Which of the 12 crystals of space group P4/mmm has a formation energy of −3.33 eV/atom, to within 0.10 eV/atom? The formation energy is calculated for one candidate at a time with PBE in CP2K.

Values of mean nearest-neighbour distance from earlier calculations are available for all candidates:

\begin{tabular}{lr}
\hline
candidate & mean nearest-neighbour distance (Å) \\
\hline
SrHfSnPbO6 & 2.24 \\
LuYSc2O6 & 2.17 \\
LaTiSeO2 & 2.30 \\
TiIrSi2 & 2.66 \\
ZrHfO4 & 2.20 \\
LaYAl2O6 & 2.03 \\
AlCu2Rh & 2.56 \\
BaSn2PbO6 & 2.26 \\
Sr2HfTiO6 & 2.16 \\
MnPt & 2.72 \\
Ba2ZrTiO6 & 2.21 \\
Sr2CrAuO4 & 2.24 \\
\hline
\end{tabular}

Among crystals of space group P4/mmm, a larger mean nearest-neighbour distance has mostly gone with a higher formation energy in earlier results. The search uses this to decide which candidate to try.

The first candidate is LuYSc2O6, with a calculated formation energy of −3.00 eV/atom. As the value exceeds the target, a crystal with a smaller mean nearest-neighbour distance is chosen next. This is Sr2HfTiO6, at 2.16 Å, and the result is −3.28 eV/atom. This crystal meets the target of −3.33 eV/atom, which concludes the search after two runs.